# Selecting among crystals of space group P2/m that contain tin by density of states near the Fermi level

Calculations with PBEsol in VASP determine the density of states near the Fermi level of 10 crystals of space group P2/m that contain tin, one at a time, until one comes to 0.33 states/eV per atom, within 0.01 states/eV per atom. Earlier calculations provide the volume per atom of all candidates. They are listed here.

| candidate | volume per atom (Å³) |
|---|---|
| Ag3PdSn4 | 21.7 |
| Au3PdSn4 | 21.7 |
| Ni2CuAuSn4 | 18.4 |
| CoCuAu2Sn4 | 19.5 |
| NiAu3Sn4 | 20.9 |
| Au3SnSb | 22.6 |
| Ag3PtSn4 | 21.8 |
| V4GeSn3 | 19.0 |
| InAu3Sn | 21.2 |
| Ni2CuAgSn4 | 18.4 |

The choice among crystals of space group P2/m that contain tin is guided by earlier results. Within crystals of space group P2/m that contain tin, a larger volume per atom mostly comes with a lower density of states near the Fermi level.

The search starts with Ag3PdSn4, which gives 0.35 states/eV per atom.

Too high, so the search moves to a larger volume per atom. Ag3PtSn4, with 21.8 Å³, gives 0.37 states/eV per atom.

With Ag3PtSn4, the result moves the wrong way despite the rule of thumb, so the volume per atom does not explain everything. The search proceeds. With the value too high, the next candidate is Au3SnSb, with a larger volume per atom (22.6 Å³). It yields 0.34 states/eV per atom.

This crystal satisfies the target, and no further candidates are needed.